Among 12 crystals of space group P3m1, the one with a density of 9.70 g/cm³, within 0.10 g/cm³, is sought. The density is calculated with rev-vdW-DF2 in VASP 6.6.1 for one candidate at a time.

The following table gives the known mean atomic mass of every candidate.

\begin{tabular}{lr}
\hline
candidate & mean atomic mass (u) \\
\hline
SiSbI & 92.2 \\
HfVPtSe6 & 99.8 \\
CuGe2SnTe5 & 107.3 \\
Mo2Te3Se & 108.9 \\
Mo4SeS & 82.5 \\
Ti5TeSe8S & 68.7 \\
NbSi3C4 & 28.2 \\
WMo2O6 & 52.4 \\
HfZnGe2O5 & 52.1 \\
Zn2GeTe3 & 97.7 \\
VPtTe2Se2 & 109.9 \\
Pt4Te3Se5 & 129.8 \\
\hline
\end{tabular}

Among crystals of space group P3m1, earlier results show that the density is mostly higher where the mean atomic mass is higher. The candidates are chosen with this in mind. As the first candidate, Mo4SeS is calculated, and its density comes out as 8.48 g/cm³. This result is below the target, so a crystal with a higher mean atomic mass is taken next: Mo2Te3Se, whose mean atomic mass is 108.9 u. It gives 7.52 g/cm³. The result for Mo2Te3Se moved away from the target, contrary to the rule of thumb, which shows that the mean atomic mass is not the only factor. The search is continued. A higher mean atomic mass is sought in the next candidate because the last result lies below the target. This leads to Pt4Te3Se5, with 129.8 u, which gives 9.72 g/cm³. The search ends here, since this crystal reaches the target of 9.70 g/cm³ within the tolerance after three runs.